# Target volume per atom of TaNb3AsP3 (Cm) and the corresponding pressure

A volume per atom of 14.6 Å³, within 0.1 Å³, was sought for TaNb3AsP3 (Cm) by varying the pressure. All runs were performed with PBEsol in VASP. Runs are restricted to the settings 0, 5, 10, 15 and 20 GPa.

At 5 GPa, the first calculation yielded 15.5 Å³. Because pressure lowers the volume per atom, a value that is too high indicates on which side the next setting should lie. Accordingly, 15 GPa was tried, with a result of 14.9 Å³. By a linear estimate, the target is reached at about 20.0 GPa. The run at the nearest setting, 20 GPa, yielded 14.6 Å³. As this falls within the tolerance, no further settings were examined.